## Density of Zn3GeO4 (Cm) as a function of pressure

Calculations with PBEsol in VASP were used to find the pressure giving Zn3GeO4 (Cm) a density of 5.67 g/cm³, within 0.02 g/cm³. No runs were possible between or beyond the listed settings, which were 0, 2, 4, 6 and 8 GPa.

At 0 GPa, the first run gave 5.43 g/cm³. The next setting, 2 GPa, was chosen on the side indicated by the fact that pressure raises the density, as the value so far was too low. It gave 5.55 g/cm³. A linear estimate from the last two runs put the target at about 4.0 GPa. The run was made at 4 GPa, the nearest available, and gave 5.67 g/cm³. This was close enough to 5.67 g/cm³, and the search was closed after three runs.